The question was at which biaxial strain in the (110) plane the strain normal to the plane of SrRu2PbO6 (I-42m) reaches -0.4 %, within 0.1 %. I answered it with PBEsol calculations in Quantum ESPRESSO. For the setting itself, the options are limited to -1, -0.5, +0.5 and +1 %.

The first run, at -0.5 %, gave 0.4 %. With the current value too high, and given that a crystal that is stretched in a plane usually gets thinner across it, the sensible next step was +0.5 %. It produced -0.4 %. With that, the target of -0.4 % is met within the tolerance, and the search is done.